# The volume per atom of AlIn2Te2S2 (P3m1) as a function of pressure

The goal is a volume per atom of 25.2 Å³ for AlIn2Te2S2 (P3m1), within 0.1 Å³. We vary the pressure and calculate with PBE+D3(BJ) in Quantum ESPRESSO 7.5. Calculations are available only at 0, 1.5, 3 and 4.5 GPa.

We start at 0 GPa. This gives 27.3 Å³. Because pressure lowers the volume per atom, a result that is too high points to 1.5 GPa. That setting gives 26.5 Å³. A straight line through the last two points meets the target near 3.9 GPa. We take 4.5 GPa, the nearest setting, which gives 25.2 Å³. The target is reached within the tolerance. In total, three runs were made.